### Search over share of Ba replaced by Sr for the target lattice parameter c of Ba3Zr2SnO9 (Cmmm)

The aim here is to find the share of Ba replaced by Sr at which Ba3Zr2SnO9 (Cmmm) has a lattice parameter c of 4.176 Å, to within 0.004 Å. The runs were done with PBEsol in SIESTA. Calculations are available only at the following settings: 0, 33.3, 66.7 and 100 %.

A first calculation at 66.7 % yields 4.144 Å. Too low so far, and one point is not enough to choose a direction. The second run, at 33.3 %, gives 4.164 Å. From the last two runs, a linear estimate places the target at about 13 %. At 0 %, the closest available setting, the result is 4.185 Å. Neither 0 % nor 33.3 % gives a result within the tolerance, although these two neighbours enclose the target of 4.176 Å. A straight line between their results reaches the target near 14 %. The best available setting is 0 %, which gives 4.185 Å.